This search looked for a crystal among 8 crystals of space group I4mm that contain oxygen whose maximum zone-centre phonon frequency without LO shift came to 1042.41 cm⁻¹ within 10.00 cm⁻¹, calculating each candidate in turn with LDA in VASP. Earlier calculations had already given the mean nearest-neighbour distance of every candidate. These values were as follows.

```
candidate    mean nearest-neighbour distance (Å)
ZrTiPb2S2O4                               2.1510
TiWO5                                     1.8402
W3MoO12                                   1.8232
Ca2ZrTiS2O4                               2.0996
ZrTiGe2O6                                 1.9408
ZrTiSn2S2O4                               2.1289
ZrTiCd2S2O4                               2.1128
ZrTiPb2O6                                 2.0409
```

Since earlier results for crystals of space group I4mm that contain oxygen had mostly paired a larger mean nearest-neighbour distance with a lower maximum zone-centre phonon frequency without LO shift, this relation was used to pick the next candidate.

1. The first candidate was ZrTiCd2S2O4, with a maximum zone-centre phonon frequency without LO shift of 847.47 cm⁻¹.
2. The value lay below the target. ZrTiGe2O6, with a smaller mean nearest-neighbour distance of 1.9408 Å, was calculated next and gave 856.05 cm⁻¹.
3. This was too low, so a crystal with a smaller mean nearest-neighbour distance came next: W3MoO12, with 1.8232 Å. It gave 1057.82 cm⁻¹.
4. The linear estimate from the last two results pointed to a mean nearest-neighbour distance of about 1.8322 Å, and TiWO5, whose mean nearest-neighbour distance was 1.8402 Å, came closest of the remaining crystals. It gave 1044.97 cm⁻¹.

This crystal met the tolerance, and the search stopped after four runs.